Matching a required maximum zone-centre phonon frequency without LO shift within crystals of two elements

I want to find which of the 8 crystals of two elements reaches a maximum zone-centre phonon frequency without LO shift of 504 cm⁻¹, within 10 cm⁻¹. To answer this I calculate one candidate at a time with MS2 in VASP 6.6.1.

From earlier calculations I already have the volume per atom of every candidate. They are listed here.

| candidate | structure | volume per atom (Å³) |
|---|---|---|
| Mg2Ge | antifluorite | 21.498 |
| MgB2 | P6/mmm | 9.469 |
| ScN | zinc blende | 14.667 |
| TaP | rock salt | 15.884 |
| SrSe | rock salt | 30.776 |
| TiAl | P4/mmm | 16.018 |
| InN | wurtzite | 15.655 |
| TiGe | zinc blende | 24.586 |

Earlier results for crystals of two elements show that those with a larger volume per atom mostly have a lower maximum zone-centre phonon frequency without LO shift. This relation guides the choice among the candidates.

The first calculation, for TaP, gives a maximum zone-centre phonon frequency without LO shift of 264 cm⁻¹.

Below the target, so next comes MgB2, whose volume per atom is smaller at 9.469 Å³. It gives 727 cm⁻¹.

A straight line through the last two results puts the target at a volume per atom of about 12.559 Å³. Of the remaining candidates, ScN comes nearest (14.667 Å³), and it gives 507 cm⁻¹.

That matches the target of 504 cm⁻¹, and the search ends after three runs.